We have been working through 14 crystals of space group R-3m to find one with a mean nearest-neighbour distance of 2.88 Å, within 0.03 Å, by calculating the mean nearest-neighbour distance of each candidate in turn with RPBE in SIESTA. We started from the known mean atomic mass of all candidates, given in the table below.

```
candidate   mean atomic mass (u)
LiAu4                     158.96
CoAgO2                     49.70
Pb2SeS                    131.36
Si4Sn                      46.21
MnO                        35.47
Ru3W2                     134.18
CoO                        37.47
CoAg2O2                    61.33
KAsO2                      36.50
KBiO2                      70.02
Ti2SiC                     33.96
NiRu                       79.88
Mg2AlIn3S8                 48.32
KSbO2                      48.21
```

Earlier results for crystals of space group R-3m show that those with a higher mean atomic mass mostly also have a larger mean nearest-neighbour distance, and this was used to guide the choice of candidates.

1. The search opened with MnO, which gave 2.25 Å.
2. Since the value lay below the target, the next candidate was Pb2SeS, which has a higher mean atomic mass of 131.36 u, and its calculation returned 3.08 Å.
3. Since the value lay above the target, the next candidate was KBiO2, which has a lower mean atomic mass of 70.02 u, and its calculation returned 2.59 Å.
4. That was lower than wanted, so the search continued with NiRu, which has a higher mean atomic mass at 79.88 u. Its result was 2.61 Å.

Taken together, the results so far and the rule that guided the search place the wanted crystal at a mean atomic mass between 79.88 u and 131.36 u, yet none of the untried candidates falls in that range, so the search ends here without a match. The closest result was that of Pb2SeS, at 3.08 Å.